## YSe (rock salt): finding the pressure that gives a chosen density

At what pressure does the density of YSe (rock salt) reach 5.91 g/cm³, within 0.01 g/cm³? Calculations with PBE in ABINIT answer this question. The available runs are limited to 0, 0.5, 1 and 1.5 GPa.

Starting at 0 GPa, we obtain 5.80 g/cm³. The current value is too low. Since pressure raises the density, the setting should move accordingly. The next run uses 1 GPa. Its value is 5.88 g/cm³. By a linear estimate, the target lies at about 1.38 GPa. The closest setting we can use is 1.5 GPa, which gives 5.91 g/cm³. The tolerance is satisfied. The search therefore ends.